Films that contain sodium: selection by surface energy

Question: which of 9 films that contain sodium has a surface energy of 0.48 J/m², within 0.02 J/m²? The surface energy is calculated with PBE in VASP 6.6.1, one candidate at a time. For each candidate, the mean nearest-neighbour distance from earlier calculations is as follows.

| candidate | crystal structure | film | mean nearest-neighbour distance (Å) |
|---|---|---|---|
| NaLuO2(001) | I4_1/amd | 7.5 Å | 2.199 |
| NaBr(110) | rock salt | 10.6 Å | 2.934 |
| Na6SiTe(11-20) | P-6m2 | 10.6 Å | 3.018 |
| Na2TeO3(100) | Pma2 | 21.2 Å | 2.058 |
| NaCuAs(11-20) | P6_3/mmc | 4.1 Å | 2.511 |
| Na4ZrCO6(100) | C2 | 4.7 Å | 1.831 |
| KNaTe(001) | Pnma | 18.7 Å | 3.232 |
| NaIn2(10-11) | P6/mmm | 11.1 Å | 3.106 |
| Na3PSe4(001) | P-42_1c | 11.2 Å | 2.520 |

Trend for films that contain sodium from earlier results: larger mean nearest-neighbour distance, mostly lower surface energy. The search follows this trend.

1. Starting with NaLuO2(001) gives 0.81 J/m².
2. This is too high, so a crystal with a larger mean nearest-neighbour distance is next: Na6SiTe(11-20), with a mean nearest-neighbour distance of 3.018 Å. It gives 0.22 J/m².
3. Linear estimate from the last two points: target at a mean nearest-neighbour distance of about 2.657 Å. Closest remaining candidate: Na3PSe4(001), at 2.520 Å. Result: 0.23 J/m².
4. This is too low, so a crystal with a smaller mean nearest-neighbour distance is next: NaCuAs(11-20), with a mean nearest-neighbour distance of 2.511 Å. It gives 0.64 J/m².

Search ended without a match. From the results obtained and the search rule, the wanted crystal should have a mean nearest-neighbour distance between 2.511 Å and 2.520 Å. No untried candidate falls in this interval. Closest result: NaCuAs(11-20), with 0.64 J/m².